## On the choice of biaxial strain in the (100) plane that gives Cu4Ag3Pt (Pmm2) a desired mean nearest-neighbour distance

Calculations with MACE-MPA-0 in MACE 0.3.16 are used to determine the biaxial strain in the (100) plane at which Cu4Ag3Pt (Pmm2) attains a mean nearest-neighbour distance of 2.668 Å, to within 0.001 Å. Only the settings 0, +0.5, +1 and +1.5 % are open to calculation, which means that the value in question has to be located within this fixed set.

We begin at 0 %, where the calculation gives 2.673 Å. The search began at an end of the available settings, where the result proved too high. With every remaining option on the opposite side, the natural next step was +1 %, and it produced 2.663 Å.

A straight line through the last two runs reaches the target at about +0.50 %. The nearest available setting is +0.5 %, which gives 2.668 Å. The value is within the tolerance, so the search stops at this point.

For reference, the table below lists every run discussed so far, arranged in the sequence in which each was made.

```
strain (%)  mean nearest-neighbour distance (Å)
0                                         2.673
1                                         2.663
0.5                                       2.668
```